### Among crystals of two elements: a crystal with a target Young's modulus

Among 11 crystals of two elements, the one with a Young's modulus of 183 GPa, within 9 GPa, is sought. The Young's modulus is calculated for one candidate at a time, with PET-OMAD-S in UPET 0.3.1.

The volume per atom of each candidate is known from earlier calculations. The values are listed below.

| candidate | volume per atom (Å³) |
|---|---|
| InAg (P6/mmm) | 22.1 |
| CuI (zinc blende) | 26.4 |
| CaSe (P6_3/mmc) | 31.0 |
| Sc5Nb (Pmm2) | 21.8 |
| GaP (zinc blende) | 20.1 |
| TaSi (Cmmm) | 15.4 |
| HfB2 (P6/mmm) | 9.8 |
| LaN (rock salt) | 18.5 |
| SiGe (NiAs type) | 17.6 |
| Al2Ru (I4/mmm) | 13.7 |
| SiGe2 (C2/m) | 21.7 |

Earlier results for crystals of two elements show that those with a larger volume per atom mostly have a lower Young's modulus. This is used to guide the choice.

1. The search begins with CaSe. It gives 28 GPa.
2. This is too low. So a crystal with a smaller volume per atom is taken next: InAg, with 22.1 Å³. It gives 60 GPa.
3. The value is too low. The next candidate, SiGe, has a smaller volume per atom (17.6 Å³). For it, 74 GPa is obtained.
4. Too low a value is found. Next comes Al2Ru, whose volume per atom is smaller, at 13.7 Å³. The result is 268 GPa.
5. The target is placed at a volume per atom of about 15.4 Å³ by a straight line. The nearest candidate left is TaSi, with 15.4 Å³. It gives 185 GPa.

The target of 183 GPa is met by this crystal. The search stops here.